**FeCo2WP2 (Pmc2_1): finding the biaxial strain in the (001) plane that gives the wanted density**

For FeCo2WP2 (Pmc2_1), which biaxial strain in the (001) plane gives a density of 10.525 g/cm³? A result within 0.020 g/cm³ counts. We find out with MACE-MPA-0 in MACE. The calculations can be done at -4.5, -3, -1.5 and 0 %. No other settings are available.

At 0 %, the first run gives 10.240 g/cm³. The last value was too low. Since stretching a crystal usually lowers its density, the right move is toward -1.5 %. The result there is 10.396 g/cm³. From the last two runs, a linear estimate puts the target at about -2.7 %. We take -3 %, the closest available. It gives 10.529 g/cm³. That falls within the tolerance. We are done after three runs.